The question is which pressure gives CaHfO3 (cubic perovskite) a lattice parameter a of 4.104 Å, with a tolerance of 0.003 Å. PBE calculations in GPAW settle it. The choice is limited to 0, 2, 4, 6 and 8 GPa, since calculations are possible at these settings and at no others.

The first run, at 0 GPa, gives 4.121 Å.

It is known that pressure usually shortens the lattice parameters. Because the current value is too high, the next run used 2 GPa and obtained 4.104 Å.

This is within the tolerance. The search is complete after two runs.